The biaxial strain in the (001) plane needed for a given band gap of CsPbF3 (cubic perovskite)

The aim is a band gap of 2.72 eV for CsPbF3 (cubic perovskite), within 0.01 eV, by changing the biaxial strain in the (001) plane. Each setting was calculated with PBE, using Elk 10.4.9. One thing to be aware of is that the setting cannot be varied freely. Runs are possible at -2, -1, 0, +1 and +2 % and at no other values.

The first run, at 0 %, gives 2.95 eV.

That is too high, and one run alone does not tell which way to go, so the second run is at -2 %. It gives 2.72 eV. This result is within the tolerance, which ends the search.